Picking a crystal by density of states near the Fermi level from films with (010) faces

Among 14 films with (010) faces, I want the one whose density of states near the Fermi level comes to 0.83 states/eV per atom within 0.02 states/eV per atom. The density of states near the Fermi level is calculated with PBE in Quantum ESPRESSO, candidate by candidate.

Earlier calculations give the following mean nearest-neighbour distance for the candidates:

| candidate | crystal structure | film | mean nearest-neighbour distance (Å) |
|---|---|---|---|
| Cs2ZrAsP(010) | Immm | 10.7 Å | 2.944 |
| ZrHfNi2(010) | – | 10 Å, Hf at the surface | 2.638 |
| Nb5VN3(010) | Cm | 9.1 Å | 2.064 |
| TaW(010) | Cmmm | 11.6 Å | 2.761 |
| Ta2NbV2C5(010) | Immm | 8.8 Å | 2.084 |
| Zr3CN2(010) | Immm | 6.9 Å | 2.250 |
| W5Mo(010) | Cmmm | 9.0 Å | 2.691 |
| YVSi2(010) | Pmc2_1 | 16.1 Å | 2.535 |
| HfMoP2(010) | Imm2 | 5.1 Å | 2.447 |
| Ta2S2O3(010) | – | 13 Å, S at the surface | 2.035 |
| Ti5CN4(010) | Immm | 4.3 Å | 2.060 |
| AlPd2(010) | Pnma | 8.2 Å | 2.521 |
| NiCu5(010) | C2/m | 7.2 Å | 2.496 |
| NbW2Mo(010) | Imm2 | 4.5 Å | 2.644 |

I go by a trend from earlier results for films with (010) faces: the ones with a larger mean nearest-neighbour distance mostly also have a higher density of states near the Fermi level.

1. First candidate: Ta2S2O3(010). Its density of states near the Fermi level comes out as 0.54 states/eV per atom.
2. Too low, so next a crystal with a larger mean nearest-neighbour distance: HfMoP2(010), at 2.447 Å. It gives 0.71 states/eV per atom.
3. Taking the last two results as a straight line, the target lies at a mean nearest-neighbour distance near 2.738 Å, so I calculate TaW(010) (2.761 Å) next: 0.82 states/eV per atom.

This is the crystal I was looking for, and the search ends after three runs.